# Finding the share of Si replaced by Hf that gives Si3SnO8 (C2/m) the wanted lattice parameter c

For Si3SnO8 (C2/m), we search for the share of Si replaced by Hf that gives a lattice parameter c of 4.83 Å, within 0.02 Å. Each run uses PBEsol in SIESTA 5.4.2. We can run the calculations only at 0, 33.3, 66.7 and 100 %.

Our first run uses 66.7 % and returns 4.71 Å.

The value is too low. With only one run we cannot tell the direction, so a second run at 100 % follows and gives 4.82 Å.

This lies within the tolerance, so the search stops here after two runs.